To find the share of Cu replaced by Au at which the mean nearest-neighbour distance of ZnCu3 (P-6m2) is 2.685 Å, within 0.010 Å, I ran a series of calculations with PBE in VASP 6.6.1. Bear in mind that the calculations can be set up at 0, 22.2, 44.4, 77.8 and 100 % and at no other settings.

At 77.8 %, the first calculation came out at 2.761 Å. The value was too high. A single run says nothing about the direction, so the second run went to 44.4 %, where the result was 2.681 Å. Since this lies within the tolerance, the search was complete after two runs. An interpolation between the runs puts exactly 2.685 Å at around 46.1 %.